Tuning the density of states near the Fermi level of Sr2RuSnO6 (I4/m) by strain along [001] under uniaxial stress

At what strain along [001] under uniaxial stress does Sr2RuSnO6 (I4/m) attain a density of states near the Fermi level of 0.40 states/eV per atom, to within 0.01 states/eV per atom? Calculations with PBE in GPAW 26.7.0 are used to answer this. Within this study, a crystal can be evaluated at -1.6, -0.8, 0, +0.8 and +1.6 % only.

Starting at 0 %, one obtains 0.43 states/eV per atom. The result lies above the target. To establish which way to proceed, the calculation is repeated at +1.6 %, with the result 0.49 states/eV per atom. A linear estimate from the last two runs places the target near -0.80 %. The closest setting available is -0.8 %, which yields 0.40 states/eV per atom. This is within the tolerance around the target, and no further runs are needed. The search required three runs in total.